For Zn5TeSe4 (I-4m2), we look for the shear strain between [110] and [001] that gives a minimum direct gap of 1.157 eV (within 0.009 eV). Calculations with revTPSS in VASP 6.6.1 will tell us. A note on structures. These were relaxed with r2SCAN before the calculations here. Keep in mind that we cannot pick any setting we like. Runs exist for 0, +1.5, +3 and +4.5 % and nothing else.

First try: 0 %. This gives 1.226 eV. The first run sat at the edge of the available settings. Its result was too high, so every remaining candidate lies on one side. We try +1.5 % and get 1.214 eV. That step helped, but not enough. We take the next one in the same direction, to +4.5 %. It returns 1.140 eV. Now the target is bracketed. It falls between the values at +1.5 % and +4.5 %. We run at +3 %, in between. The result is 1.183 eV. None of the settings gives a result within the tolerance. The target of 1.157 eV is bracketed by the neighbours +3 % and +4.5 %. Of these, +4.5 % comes closest, with 1.140 eV. If we join the two results by a straight line, the target sits at about +3.9 %.